Crystals that contain nickel: picking a crystal with the desired maximum zone-centre phonon frequency without LO shift

Among 10 crystals that contain nickel, I looked for one with a maximum zone-centre phonon frequency without LO shift of 257.12 cm⁻¹ to within 2.00 cm⁻¹, running r2SCAN in the unnamed plane-wave code on one candidate after the other.

Earlier calculations give the mean nearest-neighbour distance for every candidate, listed below.

```
candidate	mean nearest-neighbour distance (Å)
GaNi3 (Cu3Au type)	2.503
NiW3 (Cu3Au type)	2.741
InNi4Ge3 (Im-3m)	2.584
NiCu2Pt (I4/mmm)	2.577
NiPt (P4/mmm)	2.619
Ti2Ni (I4/mcm)	2.526
SrTaNiAs2 (I-4m2)	2.666
CoNiSi4 (P4/mmm)	2.301
NiSn (NiAs type)	2.563
HfTiNi2Sn2 (Pmn2_1)	2.556
```

Earlier results for crystals that contain nickel show that those with a larger mean nearest-neighbour distance mostly have a lower maximum zone-centre phonon frequency without LO shift. That guides the choice of the next candidate.

1. First up is GaNi3. Its maximum zone-centre phonon frequency without LO shift comes out at 289.15 cm⁻¹.
2. The result is above the target, so I moved to a crystal with a larger mean nearest-neighbour distance, namely NiSn at 2.563 Å. It gives 257.46 cm⁻¹.

This is close enough to 257.12 cm⁻¹, and the search ends here after two runs.